The task is to find the pressure at which Ca (fcc) has an entropy at 298 K of 40.2 J/(K·mol of atoms), to within 0.3 J/(K·mol of atoms). The calculations use PBEsol in VASP. Only the settings 0, 1.5, 3 and 6 GPa are available for runs.

A first run at 6 GPa returns 37.2 J/(K·mol of atoms). The first result, taken at an end of the range, was too low. This leaves only one direction open. Running with 3 GPa gives 39.0 J/(K·mol of atoms). Fitting a straight line to the last two results puts the target near 1.0 GPa. The run at 1.5 GPa, the nearest setting, gives 40.4 J/(K·mol of atoms). This meets the target of 40.2 J/(K·mol of atoms) within the tolerance, and the search stops.